## Finding a crystal with a given density among crystals of two elements

We now ask which of 12 crystals of two elements has a density of 2.943 g/cm³, within 0.300 g/cm³, calculating the density for one candidate at a time with TM in VASP. As a guide, the following table gives the known mean atomic mass of each candidate.

```
candidate    structure  mean atomic mass (u)
Ta4Al3          P6/mmm                   115
GeO2            P3_121                    35
VAu             P4/nmm                   124
BP         zinc blende                    21
VN             WC type                    32
InN        zinc blende                    64
TiGe         NiAs type                    60
AuSn         NiAs type                   158
IrS2            rutile                    85
Ag12W             Im-3                   114
ZnS          rock salt                    49
AlCu3           P4/mmm                    54
```

Earlier results for crystals of two elements show that those with a higher mean atomic mass mostly have a higher density, and this guides our choice among the candidates.

Beginning with GeO2, we find a density of 4.409 g/cm³. Since the result is too high, BP comes next. Its mean atomic mass of 21 u is lower. The calculation gives 3.025 g/cm³. With this result inside the tolerance, we have found the crystal we were looking for.